This search aimed to find the biaxial strain in its plane that brings the ionisation energy of Sn2TeS (single layer) to 4.483 eV, within 0.020 eV. All runs used PBE in GPAW. Runs were only possible at 0, +1, +2 and +4 %.

The first run, at 0 %, gave 4.090 eV. After the first run at the end of the range gave too low a value, the only settings left were on one side of it. We ran +2 % next. The result was 4.300 eV.

From a linear estimate through the last two runs, the target lay at about +3.7 %. We ran the nearest available setting, +4 %, and got 4.493 eV. It lay within the tolerance, and the search stopped there.